This search looks for the strain along [001] under uniaxial stress that gives Pd4Pt2Si2Ge (Amm2) a transverse strain of 0.7 %. The tolerance is 0.1 %. Each run uses SevenNet-l3i5 in SevenNet 0.13.0. Only -1.6, -0.8, +0.8 and +1.6 % can be used. Other settings are not available for runs.

At -0.8 %, the first calculation gives 0.3 %. So far the result is too low. Since a crystal that is stretched in one direction usually shrinks across it, the search moves to -1.6 %. That run gives 0.7 %. This lies within the tolerance. The search took two runs.